The goal here is to find the pressure at which ZnCuSn2O4 (P4mm) has a lattice parameter c of 7.73 Å, within 0.01 Å. We answer this with r2SCAN+D3(BJ), using VASP 6.6.1. The runs can only be made at the following settings: 0, 0.5, 1, 1.5 and 2 GPa.

The search begins with a run at 1.5 GPa, which gives 7.62 Å. At this point the value is too low. It is known that pressure usually shortens the lattice parameters, so the search moves to 0.5 GPa. The result there is 7.72 Å. This meets the tolerance, and the search finishes.